# Selection of crystals that contain gallium by maximum zone-centre phonon frequency without LO shift

The search seeks, among 11 crystals that contain gallium, one with a maximum zone-centre phonon frequency without LO shift of 329.24 cm⁻¹ to within 20.00 cm⁻¹, calculating each candidate in turn with PET-OMat-S in UPET.

For each candidate, the volume per atom from earlier calculations is as follows.

```
candidate            volume per atom (Å³)
LaMn4Ga8 (I4/mmm)                  16.089
Ga5As4P (I-4)                      23.191
Al4GaN5 (R3m)                      10.873
Ga3AsP2 (P3m1)                     21.808
AlGa2As2N (Imm2)                   18.686
ScGaGeSe4 (I-4m2)                  23.270
Ga4In4Sb5As3 (Pmm2)                30.661
YGa2N3 (P2_1/m)                    13.378
Al2Ga3As5 (R3m)                    23.705
Ga3As3N8 (Pm)                      12.871
Ga2PN (Pmn2_1)                     15.869
```

Among crystals that contain gallium, a larger volume per atom has mostly gone with a lower maximum zone-centre phonon frequency without LO shift in earlier results. The choice of candidates follows this rule.

Starting with AlGa2As2N, the result is 446.47 cm⁻¹. Too high, so the search turns to a larger volume per atom, choosing Ga3AsP2 (21.808 Å³), which gives 354.70 cm⁻¹. From the last two results, a linear estimate gives a volume per atom of about 22.674 Å³. The closest candidate left is Ga5As4P (23.191 Å³), which gives 332.25 cm⁻¹. The search ends here, as this crystal fulfils the requirement.